# Adjusting share of Se replaced by S to set the lattice parameter a of GaInTeSe (single layer)

For GaInTeSe (single layer), the share of Se replaced by S giving a lattice parameter a of 4.051 Å, within 0.004 Å, was sought. The runs used PET-MAD-S 1.6 in UPET. Runs were available for 0, 25, 50, 75 and 100 %, and only for these.

The search began at 25 %, which gave 4.040 Å.

The value was below the target. With one run only the direction was unknown, so 75 % was tried next, giving 4.001 Å.

From the last two runs, a linear estimate placed the target near 11 %. Since 0 % was the closest available setting, it was used, giving 4.060 Å.

For the target of 4.051 Å, the search stopped at the neighbouring settings 0 % and 25 %, whose results lay on opposite sides of it and outside the tolerance. Of these, 0 % came closer, with 4.060 Å. A straight-line estimate between the two gave about 11 %.